Search over biaxial strain in the (001) plane for a wanted mean nearest-neighbour distance of Si7Ge (P-4m2)

Which biaxial strain in the (001) plane gives Si7Ge (P-4m2) a mean nearest-neighbour distance of 2.3600 Å within 0.0020 Å? Runs with PBE in VASP answer this. The available settings are limited to -3, -2, -1 and 0 %.

The first run, at 0 %, gives 2.3760 Å. Current value: too high. Because stretching a crystal usually moves its atoms apart, the search moves to -2 % and obtains 2.3561 Å. Since the target falls between the runs at -2 % and 0 %, -1 % is next. It gives 2.3660 Å. Neither -2 % nor -1 %, the two settings whose results enclose 2.3600 Å, is within tolerance. -2 % is closer, giving 2.3561 Å. A straight line between them places the target at approximately -1.6 %.